The task is to find, among 12 crystals that contain titanium, a crystal with a density of states near the Fermi level of 0.368 states/eV per atom, within 0.020 states/eV per atom. Candidates are calculated one after another with PBEsol in Quantum ESPRESSO. The following table gives the mean nearest-neighbour distance of the candidates, as obtained in earlier calculations.

| candidate | mean nearest-neighbour distance (Å) |
|---|---|
| TiIrO4 (Cmmm) | 1.969 |
| TiB2 (P6/mmm) | 1.949 |
| Hf3TiN4 (P4/mmm) | 2.172 |
| HfTiV2Si4 (Pm) | 2.458 |
| TiMo2CN2 (P-3m1) | 2.123 |
| TiAlRu2 (Heusler) | 2.609 |
| ZrHf2TiSi4 (Pm) | 2.548 |
| ZrTiN2 (R3m) | 2.008 |
| Ca2TiReO6 (Fm-3m) | 2.091 |
| TiCrN2 (P-6m2) | 1.942 |
| TiAl2Ni (Pmn2_1) | 2.587 |
| TiTa2Al (P4/mmm) | 2.796 |

In earlier results for crystals that contain titanium, the mean nearest-neighbour distance and the density of states near the Fermi level mostly rise together: a larger mean nearest-neighbour distance goes with a higher density of states near the Fermi level. This is used to select the next candidate.

1. For TiAlRu2, taken first, the result is 0.884 states/eV per atom.
2. Since the value lies above the target, ZrTiN2 follows, with its smaller mean nearest-neighbour distance of 2.008 Å. It yields 0.407 states/eV per atom.
3. This is too high, so a crystal with a smaller mean nearest-neighbour distance is chosen next: TiIrO4, with a mean nearest-neighbour distance of 1.969 Å. It gives 0.371 states/eV per atom.

This agrees with the target of 0.368 states/eV per atom within the tolerance, which identifies the crystal sought after three runs.